We searched for the strain along [11-20] under uniaxial stress that brought the mean nearest-neighbour distance of ZnSnBi2O6 (R3) to 2.0902 Å, to within 0.0005 Å, using MACE-MPA-0 calculations in MACE. Only a fixed set of settings was available for the simulations: 0, +0.5, +1 and +1.5 %.

The search began at 0 %, which gave 2.1072 Å. Since the first run, at one end of the settings, had landed too high, the remaining candidates all lay on one side of it. The calculation at +0.5 % followed and returned 2.1044 Å. Since the last step had not gone far enough, a run at +1 % followed. It gave 2.0916 Å. The change was in the right direction but too small, so +1.5 % was tried next and gave 2.0892 Å. No setting hit the mark. The neighbours +1 % and +1.5 % bracketed 2.0902 Å, yet both missed by more than the tolerance allowed. Of the two, +1.5 % came closest, with 2.0892 Å, and a straight line through both results crossed the target near +1.29 %.